A series of HSE06 calculations in VASP was undertaken to establish the number of layers at which the electron affinity of HfS2 (CdI2 type) lies within 0.005 eV of 4.947 eV. The geometries were not relaxed in the present calculations. They had been relaxed earlier with PBE+D3(BJ). It should be noted that results can be obtained only at 1, 2, 3 and 5 layers.

The initial run was made at 3 layers and produced 4.973 eV.

As the value is too high and the direction of the dependence is not yet known, a second run followed at 1 layer, with the result 4.899 eV.

Since the target falls between the values obtained at 1 layer and 3 layers, an intermediate setting, 2 layers, was chosen next. The result was 4.950 eV.

With 4.950 eV at 2 layers, the target has been met, after three runs.